### Finding the thickness of a film with (001) faces that gives Cs2Te (Pnma) a chosen mean nearest-neighbour distance

For Cs2Te (Pnma), we look for the thickness of a film with (001) faces at which the mean nearest-neighbour distance comes to 3.73 Å, within 0.01 Å. Each run is a calculation with PET-MAD-S 1.6 in UPET. Calculations are available only at the following settings: 5.7, 11.4, 17.1 and 22.8 Å.

We start at 5.7 Å and obtain 3.65 Å.

Since the first run already sat at one end of the range of settings and its value was too low, the remaining candidates all lie on one side of it. Of these, 11.4 Å comes next, and it gives 3.69 Å.

We are closer now, though not yet there, so we go on in the same direction to 17.1 Å. This gives 3.73 Å.

This lies close enough to the target, and we stop here.